We have 10 crystals of space group Pmn2_1 and want the one whose density is 13.7 g/cm³, within 0.2 g/cm³. Each candidate gets its own PBEsol calculation in GPAW 26.7.0, one after another. Each candidate's mean atomic mass is already available, as listed here:

| candidate | mean atomic mass (u) |
|---|---|
| GaPt2Sb | 145.4 |
| TiMnSi2 | 39.7 |
| ScVAlAs | 49.5 |
| Ga6CoIr | 83.7 |
| ZrSiSnC | 62.5 |
| SiGe2C | 46.3 |
| Fe2SiGe | 53.1 |
| GaAgTe2 | 108.2 |
| CoNiB2 | 34.8 |
| Ga4AgAu | 97.3 |

We lean on earlier results for crystals of space group Pmn2_1 here, which show that those with a higher mean atomic mass mostly also have a higher density.

First up is Ga6CoIr, which gives 8.5 g/cm³.

Since that is too low, GaPt2Sb, with a higher mean atomic mass of 145.4 u, is next. Result: 13.6 g/cm³.

With that result, close to 13.7 g/cm³, this crystal is the one the search was looking for.